# Searching among crystals that contain boron for a crystal with a chosen shear modulus

Target for this search: a shear modulus of 116.91 GPa, within 7.00 GPa, among 15 crystals that contain boron. Candidates are calculated in turn with PBEsol in VASP. Earlier calculations already provide formation energy for all candidates, summarised in this table.

```
candidate   structure  formation energy (eV/atom)
Ta2WB6           R-3m                       -0.51
YB2C2          P4/mbm                       -0.50
FeB2           P6/mmm                       -0.12
B2SbAs          P-4m2                        0.23
Zr2VB6           R-3m                       -0.90
Al2BBiO6           C2                       -2.41
AlB3P4          P-43m                       -0.21
Ga2BSb3          P3m1                        0.19
Al2BSb2As        P3m1                        0.28
Ti3AlB          Pm-3m                       -0.40
Al2B3As2P3       Imm2                       -0.14
ZrV2B6           R-3m                       -0.79
GaBSbAs          Pmm2                        0.18
B2SbAs           P3m1                        0.25
ZrVB2          P4/mmm                       -0.26
```

For crystals that contain boron, earlier results indicate that shear modulus mostly falls where formation energy is higher. The search uses this to pick candidates.

1. The first candidate is Zr2VB6, with a shear modulus of 226.13 GPa.
2. Too high. Next is Al2BSb2As, whose formation energy of 0.28 eV/atom is higher, with a result of 27.01 GPa.
3. Next, ZrVB2 is chosen, since its formation energy of -0.26 eV/atom lies nearest to the -0.25 eV/atom given by a straight line through the last two results. It gives 112.57 GPa.

The search is complete after three runs, since this crystal meets the target.